For Sn (Pm-3m), I look for the volume per atom that brings the pressure to 0.9 GPa, with a tolerance of 0.7 GPa. Each run is an RPBE calculation in VASP 6.6.1. I can only run the calculation at the following settings: 27.793, 29.001, 31.418, 32.626 and 33.834 Å³.

My first run is at 33.834 Å³. The result is -3.4 GPa. My result is too low at this point. Since a smaller volume means a higher pressure, the next setting should be 32.626 Å³. It gives -2.4 GPa.

If I draw a straight line through the last two results, it meets the target near 28.6 Å³. I run the closest available setting, 29.001 Å³, and obtain 2.3 GPa. I now know the target lies between the results at 29.001 Å³ and 32.626 Å³. Trying 31.418 Å³, between those two, I get -1.2 GPa. No setting meets the tolerance. The target of 0.9 GPa lies between the results for 29.001 Å³ and 31.418 Å³, which are neighbours, but neither is close enough. The closest is 29.001 Å³, with 2.3 GPa. A straight line between the two results reaches the target at about 30.0 Å³.